The task is to find the biaxial strain in the (0001) plane at which the strain normal to the plane of WTeSe (P6_3mc) reaches -0.6 %, within 0.1 %. Each run is a PBE+D3(BJ) calculation in GPAW. Calculations can be performed at -1.5, -0.75, +0.75 and +1.5 % only.

Starting at -0.75 %, the run returns 0.3 %.

The result is too high, and because a crystal that is stretched in a plane usually gets thinner across it, the search moves to +1.5 %. This run gives -0.6 %. With this result inside the tolerance, the workflow finishes after two runs.